**Picking one of the crystals of space group Cm that contain selenium by its formation energy**

The task is to find, among 12 crystals of space group Cm that contain selenium, a crystal whose formation energy is -0.368 eV/atom to within 0.020 eV/atom. Each candidate is calculated in turn with PBE+D3, using SIESTA. The table below lists the mean nearest-neighbour distance of every candidate, taken from earlier calculations.

```
candidate	mean nearest-neighbour distance (Å)
In3Sb3Te4SeS4	2.7759
Mg3ZnSe4	2.5291
Cd4Hg3Te6Se	2.7833
Zn3Cd4Te6Se	2.6751
BiSb3Te3Se3	2.9324
In3Sb3Te8Se	2.9594
MgZn3Se4	2.4852
Ga7InSe4S4	2.4351
Sb4SeS5	2.7501
Bi2Sb2Te4SeS	2.9986
Mg3Cd4Te6Se	2.7516
Sn4Se3S5	2.6569
```

Among crystals of space group Cm that contain selenium, earlier results show that the formation energy is mostly higher when the mean nearest-neighbour distance is larger, which gives us a sensible order in which to test the candidates.

We begin the search with Mg3Cd4Te6Se, obtaining a formation energy of -0.601 eV/atom.

Since we are below the target, the next candidate should have a larger mean nearest-neighbour distance. We choose BiSb3Te3Se3, whose mean nearest-neighbour distance is 2.9324 Å, and get -0.230 eV/atom.

Too high. A crystal with a smaller mean nearest-neighbour distance should bring us closer, so we try Cd4Hg3Te6Se with 2.7833 Å, which gives -0.294 eV/atom.

Because the value is above the target, we look for a smaller mean nearest-neighbour distance and take In3Sb3Te4SeS4 (2.7759 Å). Its result is -0.378 eV/atom.

The search among the crystals is complete, since this one meets the target of -0.368 eV/atom.